Finding a target maximum zone-centre phonon frequency without LO shift among crystals that contain mercury

The goal is a crystal with a maximum zone-centre phonon frequency without LO shift of 277 cm⁻¹. A deviation of up to 10 cm⁻¹ is accepted. There are 12 crystals that contain mercury to choose from. We calculate them one by one with MACE-MPA-0 in MACE. The table below gives the volume per atom of every candidate. These values come from earlier calculations.

| candidate | volume per atom (Å³) |
|---|---|
| ZnHgPbS3 (P3m1) | 26.99 |
| K2HgSnI6 (P4/mmm) | 45.98 |
| MgCdHg4O6 (P3m1) | 17.28 |
| Mn2Hg2SeS3 (R3m) | 25.56 |
| Ca2CdHgS4 (P3m1) | 29.23 |
| MgHgPb2As4 (I-4) | 30.44 |
| HgO2 (Pa-3) | 14.87 |
| Mg2In2HgSn (Pm) | 24.61 |
| MgHgS2 (P3m1) | 25.14 |
| ZnHg2Se2S (Cm) | 27.03 |
| Mg2CdHg3O6 (R3) | 15.92 |
| MgZn2HgO4 (Ima2) | 14.39 |

Earlier work on crystals that contain mercury shows a trend. A larger volume per atom mostly comes with a lower maximum zone-centre phonon frequency without LO shift. The next candidate is chosen with this in mind. For K2HgSnI6, the first candidate, the maximum zone-centre phonon frequency without LO shift is 94 cm⁻¹. The result is too low. We turn to a smaller volume per atom and choose Ca2CdHgS4 (29.23 Å³). It yields 298 cm⁻¹. A linear estimate from the last two results points to a volume per atom near 30.95 Å³. The closest remaining candidate is MgHgPb2As4 (30.44 Å³). Its result is 284 cm⁻¹. This is the crystal that was sought.